Which strain along [11-20] under uniaxial stress gives Ta2NbCo9 (P-3m1) the desired volume per atom

For Ta2NbCo9 (P-3m1), we search for the strain along [11-20] under uniaxial stress that gives a volume per atom of 11.60 Å³ within 0.01 Å³. The runs use r2SCAN in VASP 6.6.1. Calculations are available only at -1.5, 0, +1.5 and +3 %.

The first run, at +1.5 %, gives 11.77 Å³. The value so far is too high. Since stretching a crystal usually gives it more volume, the next run uses 0 %. It gives 11.68 Å³. Drawing a straight line through the last two results points to about −1.3 %. At the nearest setting, −1.5 %, the result is 11.59 Å³. This is within the tolerance of the target, so the search stops.